### Search among crystals of space group P3m1 for a given maximum zone-centre phonon frequency without LO shift

Which of 10 crystals of space group P3m1 had a maximum zone-centre phonon frequency without LO shift of 611.2 cm⁻¹, to within 20.0 cm⁻¹, was determined by calculating one candidate at a time with PET-OMat-S in UPET. The candidates and their known values of mean atomic mass were as follows.

| candidate | mean atomic mass (u) |
|---|---|
| WMoGe | 117.47 |
| B6Sb5P | 58.72 |
| Al2InN3 | 35.13 |
| Zr3Al2W3C4 | 77.27 |
| CdGeN2 | 53.26 |
| AlInSbN | 69.39 |
| In3Co3Ni2Pd4 | 88.69 |
| Ge2SnPb | 117.79 |
| LuCuBrN | 83.11 |
| SiSn3 | 96.05 |

In earlier results for crystals of space group P3m1, those with a higher mean atomic mass had mostly shown a lower maximum zone-centre phonon frequency without LO shift. The candidates were selected on this basis. WMoGe was calculated first and gave 231.1 cm⁻¹. The value lay below the target. Zr3Al2W3C4, with a lower mean atomic mass of 77.27 u, was calculated next and gave 582.9 cm⁻¹. A linear estimate from the last two results placed the target near a mean atomic mass of 74.04 u. The closest remaining candidate was AlInSbN, at 69.39 u, which gave 642.5 cm⁻¹. The search ended without a match. From the results so far and the rule that guided the search, the wanted crystal was expected to have a mean atomic mass between 69.39 u and 77.27 u, but none of the untried candidates fell in that range. The closest result was that of Zr3Al2W3C4, at 582.9 cm⁻¹.